This entry records the search for the biaxial strain in the (0001) plane at which the mean nearest-neighbour distance of Ge3C (P3m1) reaches 2.1211 Å, within 0.0010 Å. Each run is an r2SCAN calculation performed in VASP 6.6.1. Calculations are available only at the following settings: -1.6, -0.8, 0, +0.8 and +1.6 %.

The initial setting is 0 %, and the corresponding result is 2.1329 Å.
So far the result is too high. It is known that stretching a crystal usually moves its atoms apart. The search therefore moves to −0.8 %, which yields 2.1267 Å.
A linear estimate based on the last two results places the target near −1.52 %. The closest setting that can be used is −1.6 %, and it yields 2.1208 Å.
This lies within the tolerance around the target of 2.1211 Å, and the search ends after three runs.